This search covers 14 crystals of three elements. The goal is a band gap of 3.2 eV within 0.2 eV, and candidates are calculated one after another using PBE0@PBE in GPAW 26.7.0. Before these calculations, all structures had been relaxed with PBE.

The table below gives the known mean atomic mass of each candidate.

| candidate | structure | mean atomic mass (u) |
|---|---|---|
| CaCd2As2 | P-3m1 | 82.95 |
| SiGe3O8 | C2 | 31.16 |
| Mg2CdO3 | Immm | 34.84 |
| Rb2TeCl6 | Fm-3m | 56.80 |
| HfSnO4 | P2_1/m | 60.20 |
| AlPO4 | P2_1 | 20.33 |
| Ge3Sn3N8 | R3 | 49.01 |
| Y3AlO6 | R3 | 38.97 |
| SnSiO4 | C222_1 | 35.13 |
| KBiO2 | R-3m | 70.02 |
| AlGaO3 | R3c | 28.94 |
| MgZnSe2 | P3m1 | 61.91 |
| K2SnBr6 | P4/mnc | 75.15 |
| AlNO4 | I-4 | 17.50 |

We rely on a trend seen earlier for crystals of three elements: where the mean atomic mass is higher, the band gap is mostly smaller. This helps decide which candidate comes next.

1. First up is Mg2CdO3, with a calculated band gap of 3.7 eV.
2. Too high. We move to a crystal with a higher mean atomic mass, namely Y3AlO6 (38.97 u), which gives 7.0 eV.
3. The result for Y3AlO6 moved away from the target, against the rule of thumb, so mean atomic mass is not all that counts. The search continues. Since the value is too high, the next choice is K2SnBr6, whose mean atomic mass of 75.15 u is higher. It yields 3.3 eV.

This crystal falls within the tolerance of the target, so the search ends with it.